The question here is at which pressure the lattice parameter c of Ga2In2Te3Se (Fmm2) reaches 11.9581 Å, within 0.0400 Å. I answered it with MACE-MPA-0 calculations in MACE 0.3.16. Runs are possible only at the following settings: 0, 1.5, 3, 4.5 and 6 GPa.

A first run is made at 3 GPa. It gives 11.4888 Å. So far the result is too low. Since pressure usually shortens the lattice parameters, the next setting should be 0 GPa. The run with 0 GPa gives 11.9824 Å. This is within the tolerance. The search is complete. Interpolation between the runs suggests that 11.9581 Å is reached exactly at about 0.15 GPa.